### Tuning the pressure of SrO (rock salt) by isotropic strain

At which isotropic strain does the pressure of SrO (rock salt) reach -2.38 GPa, within 0.40 GPa? PBE calculations in the unnamed plane-wave code answer this. The entries for this crystal cover -3, -2.5, -2, -1.5, -1, -0.5, +0.5, +1, +1.5, +2, +2.5 and +3 % and no other settings.

At -2.5 %, the starting point, the result is 7.62 GPa. The value so far is too high. Since compressing the lattice raises the pressure, the next run uses -0.5 %, which gives 1.32 GPa. By linear estimate from the last two runs, the target lies near +0.67 %. The run at +0.5 %, the closest setting available, gives -1.22 GPa. The last two results, joined by a straight line, point to about +0.96 %. At +1 %, the nearest setting, the result is -2.36 GPa. This is within the tolerance of the target, and the search ends after four runs.

In the following table, the runs are listed in the order in which they were carried out.

\begin{tabular}{lr}
\hline
strain (\%) & pressure (GPa) \\
\hline
-2.5 & 7.62 \\
-0.5 & 1.32 \\
0.5 & -1.22 \\
1 & -2.36 \\
\hline
\end{tabular}